## Biaxial strain in its plane as a control parameter for the mean nearest-neighbour distance of GeSe2 (single layer)

This section describes a search for the biaxial strain in its plane that brings the mean nearest-neighbour distance of GeSe2 (single layer) to 2.568 Å, with a tolerance of 0.002 Å. All runs use PBEsol in GPAW 26.7.0. Only the settings 0, +0.8, +1.6 and +3.2 % are available for runs.

The first run is made at 0 % and gives 2.551 Å. The value obtained so far is too low. Since stretching a crystal usually moves its atoms apart, the next run is made with +0.8 %, which gives 2.560 Å. The last two runs are joined by a straight line, which meets the target at roughly +1.51 %. A run at +1.6 %, the nearest available setting, yields 2.568 Å. The search therefore ends, the target of 2.568 Å having been reached within the tolerance after three runs.